Pressure as a handle on the lattice parameter a of HfSiSnO6 (P2)

Here's the question: at which pressure does the lattice parameter a of HfSiSnO6 (P2) reach 5.5776 Å, to within 0.0100 Å? We answer it with SevenNet-l3i5 calculations in SevenNet. Here the choice is fixed in advance: a run is possible at 0, 1.5, 3 and 4.5 GPa and at no other setting.

The first run, at 0 GPa, gives 5.6362 Å. Here is the reasoning. The value is too high, and pressure usually shortens the lattice parameters. Following that, we pick 1.5 GPa and get 5.5738 Å. Close enough to 5.5776 Å, and the search ends after two runs. Between the runs, an interpolation puts exactly 5.5776 Å at about 1.41 GPa.